Solution: picking one of the crystals that contain phosphorus with a set minimum direct gap

Using PBE in Quantum ESPRESSO 7.5, candidates among 11 crystals that contain phosphorus are calculated one by one until one has a minimum direct gap within 0.070 eV of 1.910 eV. Already available for every candidate is its mean atomic mass:

```
candidate	structure	mean atomic mass (u)
ScAlP2	R3m	33.5
Ga2InP3	Imm2	57.9
Al2GaP2N	I-4m2	33.3
Al3Ga2As2P3	R3m	46.3
Al2SbP	R3m	51.7
Ga2B3PN4	Imm2	25.9
AlPO4	C222_1	20.3
GaIn4AsP4	Imm2	72.8
Al3B3PN5	P3m1	17.9
Al2Ga3AsP4	Imm2	46.2
NaPS3	C2/m	30.0
```

Since earlier results for crystals that contain phosphorus mostly pair a higher mean atomic mass with a smaller minimum direct gap, this trend directs the search. The search begins with GaIn4AsP4, which gives 0.260 eV. That is too low, so a crystal with a lower mean atomic mass comes next: Al2SbP, with a mean atomic mass of 51.7 u. It gives 0.355 eV. Too low. Next is ScAlP2, chosen for its lower mean atomic mass of 33.5 u, and it gives 1.862 eV. Match found. The search is complete after three runs.